Using LDA in CP2K 2026.2, we calculate the effective hole mass of 9 crystals that contain gallium one by one until a value of 0.454 mₑ, within 0.050 mₑ, turns up. Structural relaxation was done beforehand, with PBEsol. Earlier calculations give the following values of minimum direct gap for the candidates:

| candidate | minimum direct gap (eV) |
|---|---|
| GaPO4 (C222_1) | 4.359 |
| Ga5As2P3 (R3m) | 0.866 |
| GaInSe2 (Pmn2_1) | 1.015 |
| YSc2Ga3N6 (C2) | 1.666 |
| Al6GaInN8 (Pm) | 2.567 |
| AlGaInN3 (Imm2) | 1.046 |
| AlGa3In4N8 (P-4) | 0.621 |
| Ga2O3 (R-3c) | 2.839 |
| Sc2GaN3 (P-3m1) | 1.898 |

The choice is guided by earlier results for crystals that contain gallium, where a larger minimum direct gap mostly went along with a larger effective hole mass. First up is Sc2GaN3, which gives 0.619 mₑ. That result is too high, so a crystal with a smaller minimum direct gap comes next: YSc2Ga3N6, whose minimum direct gap is 1.666 eV. It gives 0.435 mₑ. The result is close enough to 0.454 mₑ, so we have found the crystal we were after.